Goal: find one of 15 crystals that contain yttrium with a mean nearest-neighbour distance of 2.0051 Å, within 0.0400 Å. Candidates are calculated one by one with PET-OMAD-S in UPET.

Known mean atomic mass of each candidate:

```
candidate     structure  mean atomic mass (u)
YAl3Ga2N6          P3m1                  32.8
Y3AlGaIn3N8          Cm                  51.2
YScIn2N4             Pm                  52.4
CaYGeH            P-6m2                  50.7
LaLu2YO6             Pm                  67.4
LaYSc2O6             Cm                  41.4
YNbO4              Cmmm                  41.0
La3Y         Cu3Au type                 126.4
Y3ScNi4Bi4        P-43m                 115.2
YNiC2              Amm2                  42.9
Y2GaSn2As          Amm2                  93.3
YScPt2Sb2         P-4m2                 127.9
Y10Si3Ge3         P-62m                  74.5
YTaO4              Imm2                  55.6
YCo3B2           P6/mmm                  47.9
```

Among crystals that contain yttrium, a higher mean atomic mass mostly goes with a larger mean nearest-neighbour distance. Earlier results show this, and the search uses it.

The search begins with YAl3Ga2N6, which gives 1.9378 Å.

Too low. We pick a candidate with a higher mean atomic mass, YNbO4 (41.0 u). The result is 2.0198 Å.

This is the one that was looked for. The search stops after two runs.